# Finding the biaxial strain in the (001) plane that gives HfRh3 (Cu3Au type) a chosen density

We seek the biaxial strain in the (001) plane at which HfRh3 (Cu3Au type) has a density of 14.174 g/cm³, to within 0.020 g/cm³, and we use AM05 in VASP 6.6.1 to find it. The calculations cover only the settings -3.6, -2.4, -1.2 and 0 %.

The search opens with a run at 0 %. It yields 13.843 g/cm³. So far the value is too low. Given that stretching a crystal usually lowers its density, the search turns to -2.4 %, where the calculation yields 14.169 g/cm³. Here the result reaches the target of 14.174 g/cm³ within the tolerance, and the search ends.